### Step by step: choosing the biaxial strain in the (001) plane for a wanted density in MgSc2V2Cd (Cmmm)

Suppose we need the density of MgSc2V2Cd (Cmmm) to be 4.811 g/cm³, to within 0.004 g/cm³. At which biaxial strain in the (001) plane does that happen? Calculations with PBEsol in GPAW can tell us. Keep in mind that runs can only be done at the following settings: 0, +0.8, +1.6 and +2.4 %.

As a first run, we take 0 %. This gives 4.892 g/cm³.
So far the value is too high. Since stretching a crystal usually lowers its density, the next setting should lie on the side this points to, so we try +0.8 %. It gives 4.862 g/cm³.
Using a straight line through the two latest results, the estimate is about +2.16 %. The closest setting we can use is +2.4 %, and it yields 4.812 g/cm³.
This result is close enough to the target of 4.811 g/cm³, and the search stops here after three runs.